**Finding the biaxial strain in the (010) plane that gives ScAlN2 (Cm) the effective hole mass I want**

The aim is to locate the biaxial strain in the (010) plane for which the effective hole mass of ScAlN2 (Cm) comes to 2.917 mₑ within 0.010 mₑ, using PBE in VASP. Only -1.5, -1, -0.5 and 0 % are available as settings for the runs.

A first calculation at 0 % comes out at 3.177 mₑ. The first run used the setting at the very end of the range, and its result was too high, so the search continued with the settings on the only side left, beginning with -1 %. It gave 2.981 mₑ. Following a linear estimate based on the last two runs, the target lies near -1.33 %. The nearest available choice, -1.5 %, gives 2.912 mₑ. That is within the tolerance of the target, so the search stops here.